We search 9 films with (010) faces for one with a minimum direct gap of 2.8 eV, within 0.1 eV. Each candidate is calculated in turn with PBEsol in VASP 6.6.1. The mean nearest-neighbour distance of each candidate is known from previous calculations and is given in the table.

\begin{tabular}{lrrr}
\hline
candidate & crystal structure & film & mean nearest-neighbour distance (Å) \\
\hline
Hg4TeSeS2(010) & Cm & 8.6 Å & 2.5399 \\
BaAg2SnSe4(010) & I222 & 11.1 Å & 2.6205 \\
Sc4AlInN6(010) & C2/m & 9.4 Å & 2.0673 \\
Al5InAs6(010) & Cm & 6.1 Å & 2.4650 \\
SnPb2TeSe2(010) & Imm2 & 9.3 Å & 2.9442 \\
Ta2O5(010) & Pmmn & 19.5 Å & 1.9296 \\
Sc3Al2N5(010) & Immm & 6.6 Å & 2.1014 \\
SiGeO4(010) & P2\_1/c & 8.6 Å & 1.7675 \\
ZrSiN2F2(010) & – & 7 Å, F at the surface & 1.7443 \\
\hline
\end{tabular}

In earlier results for films with (010) faces, a larger mean nearest-neighbour distance usually came with a smaller minimum direct gap. The search makes use of this. The first candidate is Ta2O5(010), and its minimum direct gap comes out as 1.9 eV. Since the value is too low, we move to ZrSiN2F2(010), which has a smaller mean nearest-neighbour distance (1.7443 Å). The result is 2.7 eV. This crystal meets the target of 2.8 eV, so the search stops after two runs.